### How the pressure of GaN (wurtzite) depends on uniaxial strain along z

I ran PBE in the unnamed code to find the uniaxial strain along z at which GaN (wurtzite) reaches a pressure of -3.9 GPa. The tolerance was 0.2 GPa. I can only run it at +0.6, +1.2, +1.8, +2.4 and +3 %.

At +1.8 %, the first result is -2.9 GPa. Right now the value is too high. Since stretching a crystal lowers the pressure in it, I moved to +3 %. The value there is -4.7 GPa.

From the last two runs, a linear estimate gives about +2.47 %. The closest available choice is +2.4 %. The result there is -3.8 GPa. That is within the tolerance, so the search stops here.

This table gives each run in the order I made it.

| strain (%) | pressure (GPa) |
|---|---|
| 1.8 | -2.9 |
| 3 | -4.7 |
| 2.4 | -3.8 |